At what biaxial strain in its plane does the minimum direct gap of InTe (single layer) reach 1.11 eV, within 0.03 eV? Calculations with PBE in Quantum ESPRESSO answer this. Calculations can be done for -1, 0, +1 and +2 % and for no other setting.

A first calculation at +1 % gives 1.25 eV. This is too high. With a single run the direction is unknown, so we test 0 % and get 1.42 eV.

Assuming a straight line through the last two runs, the target falls at about +1.8 %. The nearest setting, +2 %, gives 1.09 eV. This is within the tolerance. The search ends.